Finding the share of Ag replaced by In at which LiAg3 (Cu3Au type) reaches a target density of states near the Fermi level

We sought the share of Ag replaced by In at which the density of states near the Fermi level of LiAg3 (Cu3Au type) reaches 0.326 states/eV per atom, within 0.004 states/eV per atom, using PBEsol calculations in the unnamed plane-wave code. Only the settings 0, 66.7, 83.3 and 100 % are accessible in the present set of runs.

The first run, at 83.3 %, gives 0.344 states/eV per atom. Being too high, the result alone does not indicate the way to go, so we tried 100 % next and obtained 0.379 states/eV per atom. Because the previous step led away from the target, we tried 66.7 % instead, which yields 0.327 states/eV per atom. The result agrees with the target of 0.326 states/eV per atom within the tolerance, so the search stopped here.

Below, each run discussed in this section is listed in the sequence in which it was made.

```
share replaced (%)  DOS within 0.4 eV of the Fermi level (states/eV per atom)
83.3                                                                    0.344
100                                                                     0.379
66.7                                                                    0.327
```